## A screen of crystals of space group P-42m for a given elastic constant C11

The question here is which of the 11 crystals of space group P-42m comes to an elastic constant C11 of 158.9 GPa, to within 10.0 GPa. Calculations are done one candidate at a time, with PBE in the unnamed plane-wave code.

Earlier calculations give the following values of mean nearest-neighbour distance for the candidates:

```
candidate,mean nearest-neighbour distance (Å)
Si14GeSn,2.39
Li6WSiS8,2.28
In2HgS4,2.52
Al4SbAs2P,2.47
ScAlGa2N4,1.96
ScAlB2N4,1.74
Ga4SbAs2P,2.48
Li6WSnS8,2.38
Si14GePb,2.40
GeSnC6,1.77
Li6WGeS8,2.31
```

Earlier work on crystals of space group P-42m suggests that their mean nearest-neighbour distances and elastic constants C11 mostly move in opposite directions, a larger mean nearest-neighbour distance going with a lower elastic constant C11. That guided the selection here.

Starting with Li6WSnS8, the calculated elastic constant C11 is 26.0 GPa. To bring the value up, a candidate with a smaller mean nearest-neighbour distance is needed. ScAlGa2N4, whose mean nearest-neighbour distance is 1.96 Å, gives 227.4 GPa. To bring the value down, a candidate with a larger mean nearest-neighbour distance is needed. Li6WSiS8, whose mean nearest-neighbour distance is 2.28 Å, gives 28.2 GPa. The search was closed at this point. Its rule, together with the values found so far, narrows the mean nearest-neighbour distance of the crystal sought to between 1.96 Å and 2.28 Å. None of the candidates still untried lies within that range, and the closest result remains ScAlGa2N4's, at 227.4 GPa.